### Adjusting the pressure to reach a target melting point in YS (rock salt)

Our goal is a melting point of 3158.6 K for YS (rock salt), within 30.0 K, and the setting we can change is the pressure. We find it by running PBEsol calculations in VASP. Melting points come from a machine-learned potential, with a correction to PBEsol. It helps to know from the start that runs are possible only at 0, 1.5, 3, 4.5 and 6 GPa and at no setting in between.

We begin at 1.5 GPa. This first run gives 2742.8 K.
So far the value is too low. To learn which way to move, we need a second point, and we take it at 3 GPa. The result is 2934.1 K.
The last two runs define a straight line, and that line reaches the target near 4.8 GPa. The closest setting on offer is 4.5 GPa. It gives 3059.6 K.
If we draw a straight line through the last two results, it meets the target at roughly 5.7 GPa. We take the closest available setting, 6 GPa, and get 3178.0 K.
This is close enough to the target of 3158.6 K, so the search ends after four runs.